The aim is a formation energy of -0.3214 eV/atom (within 0.0600 eV/atom) among 8 crystals that contain gallium. PBEsol+D3(BJ) calculations in SIESTA 5.4.2 treat one candidate at a time.

Known values of mean atomic mass for all candidates are given in the following table.

| candidate | structure | mean atomic mass (u) |
|---|---|---|
| Ga4SbAsP2 | R3m | 67.19 |
| GaH3NF3 | Aem2 | 17.97 |
| Ga4Sb2AsP | Pm | 78.54 |
| Ga2O3 | Cmcm | 37.49 |
| Al4GaSb2As3 | I-4m2 | 64.59 |
| GaIn4As5 | Imm2 | 90.36 |
| Ga2TeSe | P-3m1 | 86.50 |
| GaAl3As4 | P-43m | 56.29 |

Within crystals that contain gallium, previous results link a higher mean atomic mass mostly to a higher formation energy. The next candidate is chosen with this in mind.

1. Starting with GaH3NF3 yields -1.7376 eV/atom.
2. A higher mean atomic mass is needed, and Ga4SbAsP2 (67.19 u) is calculated next, returning -0.2130 eV/atom.
3. From a straight line through the two latest points, the target lies near a mean atomic mass of 63.69 u. We calculate Al4GaSb2As3, at 64.59 u, and obtain -0.2299 eV/atom.
4. Next is GaAl3As4, whose mean atomic mass of 56.29 u is lower. Its result is -0.3579 eV/atom.

At -0.3579 eV/atom, the value for GaAl3As4 satisfies the target.